The mean nearest-neighbour distance of ZrTiPb2O6 (I4/m) is to be brought to 2.1269 Å, with a tolerance of 0.0010 Å, by varying the biaxial strain in the (001) plane. All values are obtained from MACE-MPA-0 calculations in MACE. The settings at which a calculation may be performed are restricted to -1.5, 0, +1.5 and +3 %.

The first run, at 0 %, gives 2.1389 Å. The next setting is fixed by the observation that stretching a crystal usually moves its atoms apart. As the present value is too high, the run is made at -1.5 %. It gives 2.1263 Å. The required value, 2.1269 Å, is reproduced within the tolerance, and the search is concluded. By interpolation between the runs, a value of exactly 2.1269 Å is estimated at approximately -1.43 %.